Target volume per atom of SiO2 (I4/mmm) reached through the strain along [100] under uniaxial stress

The strain along [100] under uniaxial stress at which the volume per atom of SiO2 (I4/mmm) reaches 17.61 Å³, within 0.01 Å³, is sought by calculations with PET-OMAD-S in UPET. No settings other than -3, -2, -1 and 0 % were considered in the runs.

A first run at -3 % gives 17.39 Å³. It is known that stretching a crystal usually gives it more volume. As the current value is too low, -2 % is run next and gives 17.51 Å³. A linear estimate from the last two runs places the target at about -1.2 %, so the nearest available setting, -1 %, is used. It gives 17.61 Å³. The target of 17.61 Å³ is met within the tolerance, and the search is stopped.